Question: at which biaxial strain in the (110) plane does the volume per atom of NaLaTi2O6 (P4/mmm) reach 11.986 Å³, within 0.020 Å³? Calculations with r2SCAN in VASP 6.6.1 answer it. The set of possible settings is fixed. It consists of -1, 0, +1 and +2 %.

At 0 %, the first run gives 11.700 Å³. Because stretching a crystal usually gives it more volume and the current value is too low, the next setting to try is +1 %. This yields 11.848 Å³.

Draw a straight line through the last two results. It meets the target at roughly +1.9 %. Next run: +2 %, giving 11.997 Å³. The result is close enough to the target 11.986 Å³. No further run is needed.

For reference, all runs are shown below in order of execution.

| strain (%) | volume per atom (Å³) |
|---|---|
| 0 | 11.700 |
| 1 | 11.848 |
| 2 | 11.997 |